The task is to find, among 8 crystals of space group Pm-3m that contain sulfur, a crystal with a lattice parameter a of 5.395 Å, within 0.030 Å. The lattice parameter a is computed for one candidate after another, using rev-vdW-DF2 in CP2K 2026.2.

Each candidate's mean atomic mass is given below. These values are known before the search begins.

\begin{tabular}{lr}
\hline
candidate & mean atomic mass (u) \\
\hline
La4Se3S & 103.08 \\
CaPb3S4 & 98.74 \\
Ca3PbS4 & 56.96 \\
Pb4Te3S & 155.46 \\
Pb4TeS3 & 131.57 \\
Sc4Se3S & 56.10 \\
Zr4Se3S & 79.23 \\
Lu4Se3S & 121.11 \\
\hline
\end{tabular}

Among crystals of space group Pm-3m that contain sulfur, a higher mean atomic mass mostly goes with a larger lattice parameter a. This is known from earlier results. It helps us choose the next candidate.

We start with Pb4Te3S. The calculation gives 6.488 Å.

That value is too high. A lower mean atomic mass should help, so we try Ca3PbS4 (56.96 u). The result is 5.788 Å.

The result exceeds the target. The next candidate should have a lower mean atomic mass. We take Sc4Se3S, whose mean atomic mass is 56.10 u, and obtain 5.391 Å.

This lies within the tolerance. The search therefore stops at this crystal.